Which of 13 crystals that contain lithium has a volume per atom of 12.908 Å³, within 0.600 Å³? We calculate the volume per atom for one candidate at a time with PBE in VASP 6.6.1.

The mean atomic mass is already known for each candidate and is listed below.

```json
[
  {"candidate": "LiI", "structure": "NiAs type", "mean atomic mass (u)": 66.92},
  {"candidate": "LiSbO2", "structure": "R-3m", "mean atomic mass (u)": 40.17},
  {"candidate": "LiInTe2", "structure": "R3m", "mean atomic mass (u)": 94.24},
  {"candidate": "LiPb", "structure": "CsCl type", "mean atomic mass (u)": 107.07},
  {"candidate": "LiLaAg", "structure": "P-6m2", "mean atomic mass (u)": 84.57},
  {"candidate": "Ca2Li3Ni", "structure": "P6_3/mmc", "mean atomic mass (u)": 26.61},
  {"candidate": "Li2BiAsF12", "structure": "P-1", "mean atomic mass (u)": 32.86},
  {"candidate": "Li6FeCl8", "structure": "Fm-3m", "mean atomic mass (u)": 25.41},
  {"candidate": "Li3Al2", "structure": "R-3m", "mean atomic mass (u)": 14.96},
  {"candidate": "LiTaS3", "structure": "R3c", "mean atomic mass (u)": 56.81},
  {"candidate": "LiCoO2", "structure": "P6_3mc", "mean atomic mass (u)": 24.47},
  {"candidate": "Li8MgCo4Hg3", "structure": "P-42m", "mean atomic mass (u)": 57.33},
  {"candidate": "LiYTeO", "structure": "P3m1", "mean atomic mass (u)": 59.86}
]
```

Among crystals that contain lithium, earlier results indicate that the mean atomic mass and the volume per atom tend to rise together. This is used to guide the choice.

We begin with LiYTeO, whose volume per atom comes out as 21.530 Å³.

Since the result is above the target, the next candidate should have a lower mean atomic mass. We pick LiCoO2 (24.47 u), which gives 8.276 Å³.

A straight line through the last two results puts the target at a mean atomic mass of about 36.84 u. Of the remaining candidates, LiSbO2 (40.17 u) comes closest, and it gives 12.896 Å³.

That makes it the crystal the search was after, and it ends after three runs.